Finding a crystal with a given density among crystals of four elements

Here we search 15 crystals of four elements for one whose density comes to 10.1 g/cm³ within 0.2 g/cm³. Calculations with SevenNet-l3i5 in SevenNet are run for one candidate at a time.

For each candidate we already know the mean atomic mass, as the following table shows.

\begin{tabular}{lrr}
\hline
candidate & structure & mean atomic mass (u) \\
\hline
Ga2InAs2P & P3m1 & 72.51 \\
NaBiTeO & P4/nmm & 93.89 \\
Sr2ZrMnO6 & P4/mmm & 41.74 \\
Li2TaNbS6 & R3 & 48.01 \\
Li2BiSbO4 & Pmma & 51.08 \\
TaMnAlIr & F-43m & 113.77 \\
Sr2ZrTiO6 & I4/m & 41.03 \\
ZrTiSi2O8 & P-4m2 & 26.94 \\
Pd3PtGe2Sn2 & Pm & 112.13 \\
Zn4PbTe2Se3 & R3m & 96.08 \\
Bi8Te3SeO8 & C2/m & 113.08 \\
Ni2PtIrSi4 & Pm & 77.13 \\
La2ScGaO6 & C2/m & 48.85 \\
ZrTi2WO8 & Pmmm & 41.57 \\
Gd4LuSc3O12 & P-1 & 56.54 \\
\hline
\end{tabular}

For crystals of four elements, earlier results show that the mean atomic mass and the density mostly rise together, so that a higher mean atomic mass goes with a higher density. We used this trend to pick the next candidate.

We begin the search with Gd4LuSc3O12 and obtain a density of 7.2 g/cm³.

The result is below the target. Following the rule of thumb, we turn to a higher mean atomic mass and try Zn4PbTe2Se3 (96.08 u), which gives 5.6 g/cm³.

Against the rule of thumb, Zn4PbTe2Se3 takes us further from the target. The mean atomic mass is clearly not the whole story, but the search goes on. We need to bring the value up, so the next crystal should have a higher mean atomic mass. We pick TaMnAlIr (113.77 u) and get 13.1 g/cm³.

If the result changes linearly with the mean atomic mass through the last two points, the target lies at about 106.69 u. We therefore take Pd3PtGe2Sn2, whose mean atomic mass of 112.13 u is the closest left, and get 10.1 g/cm³.

With this result the crystal meets the requirement, and the search stops.